Target: a density of 7.429 g/cm³ for La2LuAl3O9 (Cmmm), within 0.010 g/cm³. Setting varied: pressure. Each run is calculated with PET-MAD-S 1.6 in UPET 0.3.1. The set of permitted settings is limited to 0, 2.5, 5 and 7.5 GPa.

The search starts at 5 GPa, where the result is 7.343 g/cm³. The current value is too low. Since pressure raises the density, the next run uses 7.5 GPa, which gives 7.423 g/cm³. With this result inside the tolerance, the workflow finishes after two runs.